At which thickness of a film with (10-10) faces does the surface energy of InN (wurtzite) come to 1.184 J/m², within 0.004 J/m²? Calculations with PET-OMat-S in UPET answer this. Runs are possible at 6.2, 9.3, 12.4 and 15.5 Å and at no other setting.

The search begins at 6.2 Å. The result is 1.112 J/m². The starting setting sat at the edge of what is available, and the value it produced is too low. That leaves only settings on one side. Running 12.4 Å next gives 1.194 J/m². With the target between the results at 6.2 Å and 12.4 Å, the run at 9.3 Å comes next and gives 1.182 J/m². This meets the target: at 9.3 Å, the value is 1.182 J/m². In total, three runs were needed.